**Tuning the band gap of BN (P6_3/mmc) through the biaxial strain in the (0001) plane**

To find the biaxial strain in the (0001) plane at which BN (P6_3/mmc) attains a band gap of 3.516 eV, within 0.020 eV, we performed a series of optB88-vdW calculations with CP2K. The structures entering the calculations were taken from an earlier relaxation with rev-vdW-DF2. Since runs are possible only at -2.4, -1.2, 0, +1.2 and +2.4 %, the answer is restricted to these values.

The search started from 0 %, which gives a value of 3.598 eV. The value is above the target, but a single point cannot reveal which way to move, so a further calculation at +1.2 % was performed. It gives 3.504 eV. With 3.504 eV at +1.2 %, the target is met, and the search was completed in two runs.